Which of the crystals of space group Cmmm that contain oxygen has the required Young's modulus?

Worked exercise: from a list of 12 crystals of space group Cmmm that contain oxygen, identify one with a Young's modulus of 107 GPa, give or take 3 GPa. The calculations use PET-OMat-S in UPET 0.3.1 and are done one by one.

Earlier calculations have provided the volume per atom for every candidate. These are collected in the following table.

```
candidate  volume per atom (Å³)
MoSe2O9                  13.440
TiSnO4                   11.666
WMoO6                    15.410
NbCrO4                   11.392
Nb3MoO8                  12.414
W2TeS6O3                 23.396
VGeO4                    10.041
Ir3RuO8                  10.879
TaV4CrO12                10.656
TiTa2NbO8                11.843
GeSnO4                   11.167
TaRuO4                   11.498
```

Previous results for crystals of space group Cmmm that contain oxygen suggest that a larger volume per atom generally accompanies a lower Young's modulus. The choice of candidate is guided by this. Starting with Nb3MoO8, the calculation gives 207 GPa. That is too high, so we turn to a crystal with a larger volume per atom: W2TeS6O3, whose volume per atom is 23.396 Å³. It gives 109 GPa. So this is the crystal we were seeking, and no further candidates need be examined.